Selecting from crystals that contain chlorine by formation energy

Calculations with PBEsol+D3(BJ) in GPAW were made, one candidate at a time, to find which of 14 crystals that contain chlorine reached a formation energy of -1.781 eV/atom, within 0.050 eV/atom. The volume per atom of each candidate was already known from earlier calculations and is listed below.

```json
[
  {"candidate": "SrCaAsCl", "structure": "Pmmm", "volume per atom (Å³)": 26.306},
  {"candidate": "K2BrCl", "structure": "R-3m", "volume per atom (Å³)": 30.548},
  {"candidate": "Cs2BrCl", "structure": "R-3m", "volume per atom (Å³)": 41.433},
  {"candidate": "CsBa2PCl2", "structure": "P-6m2", "volume per atom (Å³)": 34.365},
  {"candidate": "CuCl2", "structure": "fluorite", "volume per atom (Å³)": 17.841},
  {"candidate": "CsICl2", "structure": "R-3m", "volume per atom (Å³)": 31.651},
  {"candidate": "Na2BrCl", "structure": "R-3m", "volume per atom (Å³)": 22.572},
  {"candidate": "CsCl", "structure": "rock salt", "volume per atom (Å³)": 38.894},
  {"candidate": "Al2Se2BrCl", "structure": "Pmm2", "volume per atom (Å³)": 21.292},
  {"candidate": "LiICl2", "structure": "R-3m", "volume per atom (Å³)": 28.756},
  {"candidate": "Li6NCl3", "structure": "P-3m1", "volume per atom (Å³)": 13.435},
  {"candidate": "NaInCl4", "structure": "R-3m", "volume per atom (Å³)": 22.662},
  {"candidate": "NaICl2", "structure": "R-3m", "volume per atom (Å³)": 27.101},
  {"candidate": "Mg2PCl", "structure": "R3m", "volume per atom (Å³)": 23.610}
]
```

In selecting candidates, I relied on the trend found earlier for crystals that contain chlorine: those with a larger volume per atom mostly showed a lower formation energy.

1. Starting with CuCl2, the formation energy was found to be -0.162 eV/atom.
2. As the result lay above the target, CsCl was taken next for its larger volume per atom of 38.894 Å³, and it gave -2.152 eV/atom.
3. A linear estimate from the last two results put the target near a volume per atom of 34.969 Å³. The closest remaining candidate was CsBa2PCl2 (34.365 Å³), which gave -1.802 eV/atom.

This was the crystal that had been sought, and the search ended there.